Target lattice thermal conductivity at 300 K among crystals that contain arsenic

Among 11 crystals that contain arsenic, we search for one with a lattice thermal conductivity at 300 K of 41 W/(m K), within 1 W/(m K). Candidates are calculated one at a time with PET-OMAD-S in UPET. Earlier calculations provide the transverse speeds of sound below for the candidates.

| candidate | structure | transverse speed of sound (km/s) |
|---|---|---|
| Ga4SbAsP2 | I-42m | 2.823 |
| BaMg2As2 | P-3m1 | 2.778 |
| AlIn4As5 | R3m | 2.224 |
| In2AsP | P-4m2 | 2.329 |
| In4SbAsP2 | I-42m | 2.203 |
| Ca2AsI | R-3m | 2.225 |
| GaAlAs2 | P3m1 | 2.818 |
| Al4As3P | I-42m | 3.317 |
| GaAs | Pa-3 | 2.571 |
| In5Sb4As | R3m | 1.911 |
| Al4SbAsP2 | I-42m | 3.311 |

In crystals that contain arsenic, earlier results link a higher transverse speed of sound mostly to a higher lattice thermal conductivity at 300 K. This trend guides which candidate comes next.

First, In2AsP is calculated: 36 W/(m K). This is too low, so a crystal with a higher transverse speed of sound is next: GaAs, at 2.571 km/s. It gives 10 W/(m K). The result for GaAs moved away from the target, against the rule of thumb, so the transverse speed of sound does not decide alone. The search continues. To raise the result, Al4As3P is chosen for its higher transverse speed of sound of 3.317 km/s. It gives 41 W/(m K). The search ends with Al4As3P, whose value of 41 W/(m K) meets the target, after three runs.